Candidate search by formation energy across crystals that contain titanium

This memo reports a search among 12 crystals that contain titanium for one with a formation energy of -2.25 eV/atom, to within 0.10 eV/atom. Candidates are calculated one after another with PBEsol using Quantum ESPRESSO.

Below are the candidates with their mean nearest-neighbour distance, obtained in earlier calculations.

\begin{tabular}{lr}
\hline
candidate & mean nearest-neighbour distance (Å) \\
\hline
Hf3TiC4 (Cmmm) & 2.251 \\
Zr3TiO8 (I-42m) & 1.978 \\
Ti2SnC (P6\_3/mmc) & 2.325 \\
TiTaPb2O6 (P4/mmm) & 2.133 \\
TiAlTlAs2 (P-4m2) & 2.654 \\
ZrTi (P-3m1) & 2.906 \\
Zr3TiN2 (Pm) & 2.175 \\
Zr2Ti2CrN5 (Immm) & 2.132 \\
TiRh2W (P4/mmm) & 2.707 \\
Ti3CoSi8 (Pm-3m) & 2.320 \\
HfTi2VO8 (P-1) & 1.939 \\
TiMoN2 (R3m) & 1.945 \\
\hline
\end{tabular}

Guided by earlier results for crystals that contain titanium, where a larger mean nearest-neighbour distance mostly came with a higher formation energy, the search picks candidates accordingly.

1. Run 1: TiAlTlAs2, with -0.20 eV/atom.
2. Next, TiTaPb2O6, picked for its smaller mean nearest-neighbour distance of 2.133 Å because the last value was too high. It returns -2.29 eV/atom.

Since this crystal fits, the search stops after two runs.